Searching crystals of four elements for a target Young's modulus

One at a time, candidates from 9 crystals of four elements are calculated with MACE-MPA-0+D3(BJ) in MACE 0.3.16 until one shows a Young's modulus of 28.0 GPa, within 4.0 GPa. The table below lists the mean nearest-neighbour distance of each candidate, taken from calculations made earlier.

| candidate | structure | mean nearest-neighbour distance (Å) |
|---|---|---|
| Cd3Hg3Se5S | P3m1 | 2.6399 |
| Bi3SbTe4Se2 | Pm | 2.9942 |
| In5Sb2As2P | Imm2 | 2.6433 |
| MgIn4CdO8 | F-43m | 2.1386 |
| ZrZnAl2N4 | Pm | 1.9255 |
| Ca3Ag3AsP2 | P-6 | 2.7562 |
| BaYbPI | R3m | 3.0716 |
| AlFeBi2O6 | R3 | 2.0210 |
| Zn3Be2HgS6 | P3m1 | 2.2355 |

Earlier results for crystals of four elements show that those with a larger mean nearest-neighbour distance mostly have a lower Young's modulus. This relation guides the choice among the candidates.

The first candidate is Zn3Be2HgS6, whose Young's modulus comes out as 78.5 GPa.

The value exceeds the target, so the search moves to a larger mean nearest-neighbour distance, taking Cd3Hg3Se5S (2.6399 Å). Its result is 29.4 GPa.

This crystal is therefore the one sought, and the search ends.